### Which of the films that contain oxygen has the wanted electron affinity

Target: an electron affinity of 6.206 eV, within 0.100 eV. Candidates: 9 films that contain oxygen. Each is calculated in turn with r2SCAN, using the unnamed plane-wave code. Each candidate's mean nearest-neighbour distance, as found in earlier calculations, is given in the table.

```
candidate	crystal structure	film	mean nearest-neighbour distance (Å)
BSbO4(110)	I4_1/amd	4.4 Å	1.60
Rh2WO6(001)	P4_2/mnm	4.5 Å	1.90
KLaHf2O6(100)	I-42m	8.5 Å	2.12
TiSiO4(100)	Cmmm	12.6 Å	1.77
MgTiO3(11-20)	R3c	5.1 Å	1.85
AlGaO3(11-20)	R-3	9.9 Å	1.85
Lu4S5O(100)	C2	19.6 Å	2.42
Ag2O3(110)	Fdd2	16.2 Å	1.98
NaIO4(001)	I4_1/a	5.7 Å	1.88
```

For films that contain oxygen, a larger mean nearest-neighbour distance has mostly gone with a smaller electron affinity in earlier results, and the choice follows this.

The first candidate is Rh2WO6(001). Its electron affinity comes out as 4.847 eV.

The result is below the target. A smaller mean nearest-neighbour distance is needed, so BSbO4(110) (1.60 Å) comes next and gives 6.317 eV.

The result is above the target. A larger mean nearest-neighbour distance is needed, so TiSiO4(100) (1.77 Å) comes next and gives 6.272 eV.

That is the crystal we were looking for, found after three runs.